I want to find the share of P replaced by As at which the density of Al2PN (P3m1) reaches 3.696 g/cm³, within 0.050 g/cm³, using PET-OMAD-S calculations in UPET 0.3.1. For this, I am restricted to runs at 0, 33.3, 66.7 and 100 %.

The first run, at 0 %, gives 2.744 g/cm³.
My starting point was already at the end of the range, and the result there was too low. That leaves only one direction to go, so the next run was 33.3 %, which gave 3.084 g/cm³.
A straight line through the last two runs reaches the target at about 93 %. The nearest setting available is 100 %, which gives 3.720 g/cm³.
This is within tolerance, so the search ends after three runs.

Here are all the runs described above, in the order I made them.

\begin{tabular}{lr}
\hline
share replaced (\%) & density (g/cm³) \\
\hline
0 & 2.744 \\
33.3 & 3.084 \\
100 & 3.720 \\
\hline
\end{tabular}